Search over pressure for Al2GaB3N6 (Amm2). Target change in volume per atom: −5.2 % within 0.3 %. Each run is a PBE+D3(BJ) calculation in VASP. The choice is limited to 1, 2, 3 and 4 GPa. Runs at other settings are not possible.

The first run is at 1 GPa. It gives −3.0 %.
Run one was at an extreme setting. The value was above the target. Only one direction is left to search. 2 GPa was tried next. Result: −5.3 %.
The value is within the tolerance. The target was −5.2 %. Runs made: two runs.